We had 10 crystals of three elements and wanted one with an effective electron mass of 0.41 mₑ, give or take 0.01 mₑ. Each candidate took its own r2SCAN calculation in GPAW, one after the other.

From earlier calculations we already had the band gap of each candidate, listed below.

```
candidate  structure  band gap (eV)
Li4SeS3         P3m1          1.044
Cd2SnO4         Imma          0.799
Li2SeS        P6_3mc          0.820
LiBiTe2     I4_1/amd          0.453
ScAlO3           R-3          5.004
Sc5InN6         Cmmm          0.741
Ca5ZnO6        P-6m2          2.745
Al4GeO8         C2/m          4.772
YGaP2          P-4m2          0.533
ZnGa2Se4         I-4          2.045
```

For crystals of three elements, earlier results suggested that when the band gap was larger, the effective electron mass was mostly larger too. That steered the choice.

We picked LiBiTe2 to start with, and it came out at 0.06 mₑ. Since the result was below the target, we moved to a larger band gap and took Li4SeS3 (1.044 eV), which gave 0.48 mₑ. A straight line through the last two results put the target at a band gap of about 0.946 eV. Of the crystals left, Li2SeS came nearest, with 0.820 eV, and it gave 0.41 mₑ. That matched the target of 0.41 mₑ, and the search ended after three runs.